This section seeks, among 14 crystals of space group R-3c, one whose minimum direct gap is 3.122 eV within 0.100 eV. Each candidate is calculated in turn with PBEsol in GPAW.

Listed in the following table is the formation energy of each candidate, as obtained in earlier calculations.

```
candidate  formation energy (eV/atom)
LuYO3                          -3.444
TaAgO3                         -1.995
Cs6Br4O                        -1.704
YAlO3                          -3.390
Lu2S3                          -2.044
CdGeO3                         -1.445
NaNO3                          -1.051
YAlS3                          -1.503
Sr4ZrO6                        -3.006
LaCrS3                         -1.443
Sc2O3                          -3.609
FeBO3                          -1.816
Ba4ZrO6                        -2.892
TlPbBr3                        -0.942
```

Earlier results for crystals of space group R-3c show that those with a higher formation energy mostly have a smaller minimum direct gap. This guides the choice among the candidates. A first calculation for YAlO3 yields 5.059 eV. To bring the value down, the next candidate is Lu2S3, whose formation energy is higher at -2.044 eV/atom. The result is 2.616 eV. Next comes Ba4ZrO6, chosen for its lower formation energy of -2.892 eV/atom because the last result was too low, and it yields 3.126 eV. The tolerance is satisfied, which identifies this crystal as the one the search was looking for.